This search asks which biaxial strain in the (001) plane gives NaCaAsO4 (Pnma) a minimum direct gap of 5.560 eV, with a tolerance of 0.008 eV. The answer comes from a series of calculations with B3LYP in the unnamed code. For these calculations we started from crystal structures that had been relaxed with PBE. Only 0, +1.5, +3 and +4.5 % are available as settings for the runs, and any answer must be chosen from among them.

To get started, we calculate at 0 % and obtain 5.711 eV.

Since the first run sat at the edge of the available settings and its value was too high, all remaining candidates lie on one side. Of these, +3 % comes next, and it gives 5.617 eV.

Using a straight line through the last two points, we estimate that the target lies at about +4.8 %. The run at +4.5 %, the nearest available setting, yields 5.557 eV.

The result lies within the tolerance, which means the search is finished. Reaching 5.560 eV took three runs.